The question here is at which biaxial strain in its plane the film height of BiSbSe3 (single layer) reaches 6.78 Å, within 0.01 Å. We answer it with PBEsol calculations in GPAW 26.7.0. The available settings are limited to 0, +1, +2 and +4 %.

At 0 %, the first calculation yields 6.92 Å.
The value from the first run, made at one end of the range of settings, is too high. The remaining candidates all lie on one side of it. Taking +1 % next, we get 6.84 Å.
From a straight line through the previous two runs, the estimate is about +1.7 %. The next run is at +2 %, as near to it as we can get, giving 6.77 Å.
The search is complete after three runs. The setting +2 % gives 6.77 Å, which meets the target of 6.78 Å.